Here are 15 crystals of space group R3 that contain oxygen. We want one whose density comes to 6.807 g/cm³, within 0.100 g/cm³. Candidates are calculated one after another with SevenNet-0 in SevenNet 0.13.0.

The mean atomic mass of each candidate is known in advance, as the table shows:

```
candidate       mean atomic mass (u)
MgZnSiGeO6                      28.6
AlFeBi2O6                       59.7
MgCdSn2O6                       47.0
YGa2InO6                        43.9
ScAlSnPbO6                      49.4
Sc2Al3GaIn2O12                  33.1
Zn5CdO6                         44.6
Li2ZrTeO6                       32.9
GaIn3O6                         51.0
YAl3O6                          26.6
NaTa2Ag3Sb2O12                  57.2
Ti2GaCuO6                       32.5
ScAl2SbO6                       31.7
LiNbWO6                         42.2
Li2NbAsO6                       27.8
```

For crystals of space group R3 that contain oxygen, the mean atomic mass and the density tend to rise together. Earlier results show that a higher mean atomic mass mostly means a higher density. The search follows that hint.

The first calculation is for AlFeBi2O6. It yields 8.280 g/cm³. This is above the target. A candidate with a lower mean atomic mass should help, and MgCdSn2O6 has one, at 47.0 u. Its result is 6.234 g/cm³. The last two results define a straight line. It reaches the target at a mean atomic mass of roughly 50.6 u. GaIn3O6, at 51.0 u, is the nearest candidate left, and it gives 6.824 g/cm³. That result is close enough to the target of 6.807 g/cm³. The search ends with this crystal.